# The maximum zone-centre phonon frequency without LO shift of crystals with the Heusler structure that contain tin and the selection of a candidate

Which of 9 crystals with the Heusler structure that contain tin has a maximum zone-centre phonon frequency without LO shift of 216.1 cm⁻¹, within 4.0 cm⁻¹, is settled here by calculating the candidates one after another with PET-OMat-S in UPET 0.3.1.

The mean atomic mass is already known for every candidate and is listed below.

| candidate | mean atomic mass (u) |
|---|---|
| MnRh2Sn | 94.9 |
| FeCo2Sn | 73.1 |
| Au2PdSn | 154.8 |
| MnAg2Sn | 97.3 |
| Li2MgSn | 39.2 |
| Ni2AuSn | 108.3 |
| CuAg2Sn | 99.5 |
| FeOs2Sn | 138.8 |
| MnAu2Sn | 141.9 |

As earlier results for crystals with the Heusler structure that contain tin show, those with a higher mean atomic mass tend to have a lower maximum zone-centre phonon frequency without LO shift, which serves as a guide in choosing candidates.

First, MnAg2Sn is calculated, giving a maximum zone-centre phonon frequency without LO shift of 137.1 cm⁻¹.

With the value too low, Li2MgSn follows, having a lower mean atomic mass of 39.2 u. It gives 333.6 cm⁻¹.

A straight line through the last two results puts the target at a mean atomic mass of about 73.9 u. Of the candidates left, FeCo2Sn comes nearest at 73.1 u, and it gives 221.7 cm⁻¹.

With the value too high, MnRh2Sn follows, having a higher mean atomic mass of 94.9 u. It gives 197.8 cm⁻¹.

After four runs, the search ends without a match. Going by the results so far and the rule that guided the search, the wanted crystal should have a mean atomic mass between 73.1 u and 94.9 u, yet none of the untried candidates falls in that range. The closest result was that of FeCo2Sn, with 221.7 cm⁻¹.